The band gap of CaTe (rock salt) as a function of pressure

Calculations with PBEsol, run in GPAW, were set up to find the pressure at which the band gap of CaTe (rock salt) reached 1.216 eV, give or take 0.030 eV. Only a fixed set of settings was available for the simulations: 0, 2, 4, 6 and 8 GPa.

Starting at 0 GPa, the calculation returned 1.372 eV.

An extreme setting opened the search and produced a value above the target. The next step therefore went the only way left, to 4 GPa, where the result was 1.101 eV.

Fitting a straight line to the last two runs gave an estimate of about 2.3 GPa. The closest available setting was 2 GPa, and it yielded 1.232 eV.

This matched 1.216 eV closely enough, and the search was complete.

The table that follows records all the runs in the order they took place.

| pressure (GPa) | band gap (eV) |
|---|---|
| 0 | 1.372 |
| 4 | 1.101 |
| 2 | 1.232 |